Finding the share of Sn replaced by Pb that gives SnTe (rock salt) its target volume per atom

We want the share of Sn replaced by Pb at which the volume per atom of SnTe (rock salt) comes to 34.13 Å³, give or take 0.10 Å³, and we are finding it with MACE-MPA-0 in MACE. For now, the set of settings we can run is limited to 0, 25, 50, 75 and 100 %.

The first run, at 25 %, gives 33.45 Å³.

Since the value is too low and one run can't show the direction, we checked 0 % as well, which gives 32.72 Å³.

From the last two points, a straight line hits the target at roughly 48 %. The closest setting on offer is 50 %, with a result of 34.12 Å³.

That is within the tolerance, so the search ends here after three runs.